For AlBPN (P-6m2), which share of P replaced by Sb gives a lattice parameter a of 3.17 Å within 0.02 Å? Calculations with PBE+D3(BJ) in GPAW answer this. The run grid is fixed at 0, 33.3, 66.7 and 100 %. Points between these settings cannot be run.

We begin at 100 % and get 3.47 Å. Run one was made at an extreme setting and came out too high. That leaves settings on one side only. 33.3 % is next, with a result of 3.25 Å. A straight line through the last two runs reaches the target at about 9 %. The nearest available setting is 0 %. It gives 3.16 Å. The result is close enough to 3.17 Å. The search ends here, after three runs.